Calculations with PBEsol, performed in GPAW, are used to find the pressure at which Sr2TiPbO6 (P4/mmm) has a volume per atom of 13.171 Å³, allowing a deviation of 0.030 Å³. Calculations are available only at the settings 0, 2.5, 5 and 7.5 GPa.

The initial run is made at 0 GPa and gives 13.373 Å³.
The value so far is too high. Since pressure lowers the volume per atom, the next run used 2.5 GPa, which gave 13.166 Å³.
This is close enough to the target of 13.171 Å³, and the search stops.
If the results are interpolated, the setting that gives exactly 13.171 Å³ is about 2.44 GPa.